## Finding a wanted band gap among crystals of two elements

Among 11 crystals of two elements, I wanted to find one with a band gap of 1.70 eV, allowing 0.30 eV. Rather than calculating all of them, I computed the band gap with r2SCAN+D4 in the unnamed code for one candidate after another.

The following table shows the mean atomic mass for each candidate, known in advance.

| candidate | structure | mean atomic mass (u) |
|---|---|---|
| TiGe2 | Fddd | 64.4 |
| Sb2Te3 | tetradymite | 125.3 |
| LaF3 | P6_3/mmc | 49.0 |
| CdS | rock salt | 72.2 |
| BeO | wurtzite | 12.5 |
| CrBr2 | C2/m | 70.6 |
| NiGe2 | Cmce | 68.0 |
| MgC2 | rutile | 16.1 |
| CuCl2 | C2/m | 44.8 |
| P3N5 | C2/c | 20.4 |
| CaC2 | I4/mmm | 21.4 |

My choice is guided by earlier results for crystals of two elements, in which those with a higher mean atomic mass mostly show a smaller band gap. I began with CdS, for which the band gap comes out as 0.75 eV. Too low. The next choice is therefore TiGe2, with a lower mean atomic mass of 64.4 u. Its result is 0.00 eV. The result for TiGe2 does not follow the rule of thumb and lies further from the target. The mean atomic mass is therefore not the only factor, and I continue. Since the value falls short of the target, the next candidate should have a lower mean atomic mass. I chose CuCl2 (44.8 u) and obtained 0.70 eV. From the last two results, a linear estimate gives a mean atomic mass of about 16.8 u for the target. The candidate left with the closest mean atomic mass is MgC2 (16.1 u), and it gives 2.92 eV. On a linear estimate, the target corresponds to a mean atomic mass of about 31.9 u. Among the candidates not yet tried, CaC2 is closest with 21.4 u. Its result is 1.62 eV. The search is over: this is the crystal that meets the target of 1.70 eV.